# Films that contain tellurium: selection by ionisation energy

Task: find which of 11 films that contain tellurium has an ionisation energy of 4.8 eV, within 0.1 eV. The ionisation energy is calculated for one candidate at a time with PBEsol in GPAW. For each candidate, the band gap from earlier calculations is as follows.

```
candidate         crystal structure    film  band gap (eV)
TaBiTe4(100)                 Pmn2_1   7.7 Å          0.486
PbTe(001)                 rock salt  16.1 Å          0.736
Pb3Te2Se(001)                  Immm  13.4 Å          0.292
CdTe(10-10)                  P3_121  13.1 Å          0.567
Hg5Te4S(100)                   Imm2   9.1 Å          0.718
MgZnTe2(11-20)                  R3m  11.0 Å          1.922
InAuTe2(11-20)                  R3m   6.8 Å          0.236
In2Te5(100)                    I4/m  12.0 Å          0.966
GaAgTeSe(11-20)                P3m1   3.8 Å          1.723
Cd5HgTe3Se3(010)                 Cm  13.4 Å          0.829
Bi3SbTe3S3(010)                  Cm   6.3 Å          0.815
```

For films that contain tellurium, earlier results link a larger band gap to a mostly higher ionisation energy. The next candidate is chosen on that basis. First candidate: In2Te5(100). Calculated ionisation energy: 5.4 eV. Since the result is above target, InAuTe2(11-20) is chosen for its smaller band gap of 0.236 eV. It gives 4.8 eV. This crystal meets the target, and no further candidates need to be checked.